At which share of Pb replaced by Si does the Young's modulus of Mg2Pb (antifluorite) come to 55.24 GPa, within 3.00 GPa? We answer this with PBEsol calculations in VASP. The settings we can compute are limited to 0, 25, 50, 75 and 100 %.

We start at 50 %, which gives 76.84 GPa.

We are above the target but do not yet know which way to go, so we also run at 0 %. That gives 55.52 GPa.

With that, the result is within the tolerance and the search is done.